For CdTe (zinc blende), the share of Te replaced by S is sought at which the lattice parameter a equals 6.38 Å within a tolerance of 0.03 Å. The lattice parameter a is calculated with CHGNet 0.3.0+D3(BJ) using the chgnet package. Calculations are available only at 0, 25, 50, 75 and 100 %.

Starting at 100 %, the calculation gives 5.87 Å.

A value that is too low at the very edge of the range leaves only one direction open. Accordingly, 75 % is tried next, with a result of 6.04 Å.

On a linear estimate from the last two points, the target would be met at about 25 %. A run at 25 %, the nearest setting available, gives 6.36 Å.

This is within the tolerance of the target, and the search ends here.